We look for the biaxial strain in the (001) plane that brings the density of Si5Ge3 (Amm2) to 3.49 g/cm³, within 0.01 g/cm³, calculating each setting with Tersoff in LAMMPS. We can only run the calculations at 0, +1.5, +3 and +4.5 %.

At 0 %, the first result is 3.55 g/cm³. The value so far is too high. Since stretching a crystal usually lowers its density, we move to +1.5 %, which gives 3.49 g/cm³. The value lies within the tolerance of the target, so no further runs are needed.